The question here is at which biaxial strain in the (100) plane the minimum direct gap of PbZrO3 (P4mm) reaches 2.652 eV, within 0.006 eV. Calculations with PBE in VASP 6.6.1 are used to answer it. Only the settings -1.5, -0.75, 0, +0.75 and +1.5 % were available for the runs.

The first run, at 0 %, gives 2.688 eV.

The value is too high. Which way to move is not yet known from one run, so +0.75 % is tried next and gives 2.714 eV.

A straight line through the last two runs reaches the target at about -1.04 %. The nearest available setting is -0.75 %, and it gives 2.656 eV.

The tolerance is satisfied at this point, which concludes the search.